### Setting biaxial strain in the (010) plane to obtain a target density for Mg2ZnO3 (C2/m)

The aim was to find the biaxial strain in the (010) plane at which the density of Mg2ZnO3 (C2/m) reached 4.823 g/cm³, within 0.010 g/cm³. Calculations with PBEsol in SIESTA 5.4.2 were used to answer this. Calculations could be carried out only at -3, -2, -1 and 0 %.

At 0 %, the first run gave 4.689 g/cm³. At this point the result was too low. It is known that stretching a crystal usually lowers its density. The search therefore moved to −2 %, which gave 4.825 g/cm³. The result lay close enough to the target of 4.823 g/cm³, so the search stopped here. By interpolation, 4.823 g/cm³ exactly would lie at about −1.97 %.